A scan over the biaxial strain in the (0001) plane to reach a wanted minimum direct gap for GaInP2 (P3m1)

Using VASP 6.6.1 with r2SCAN-L, we search for the biaxial strain in the (0001) plane at which GaInP2 (P3m1) has a minimum direct gap of 0.98 eV, to within 0.02 eV. Before these calculations, all structures had been relaxed with HSE06. Runs can be done at -3, -1.5, 0, +1.5 and +3 %, but not at any setting in between or beyond.

The search begins at -1.5 %, with a result of 0.93 eV. We are below the target, and with only one run we cannot say which way to go. Trying +1.5 % gives 0.60 eV. The step made things worse, so the next run is at -3 %, in the opposite direction, and gives 0.99 eV. That falls close enough to 0.98 eV, and the search is done.